## K2SnCl6 (P4/mnc) and its minimum direct gap: a scan of strain along [001] under uniaxial stress

The minimum direct gap of K2SnCl6 (P4/mnc) is calculated at several values of strain along [001] under uniaxial stress with rSCAN in VASP 6.6.1, until it reaches 3.114 eV to within 0.010 eV. The geometries come from an earlier relaxation with r2SCAN. The settings open to calculation are limited to -3, -1.5, 0, +1.5 and +3 %.

A first run at 0 % yields 3.175 eV.

Too high, but with only one point the direction is unclear. A second run at -3 % gives 3.057 eV.

A straight line through the last two runs reaches the target at about -1.6 %. The nearest available setting is -1.5 %, which gives 3.118 eV.

That is close enough to the target of 3.114 eV, and the search stops after three runs.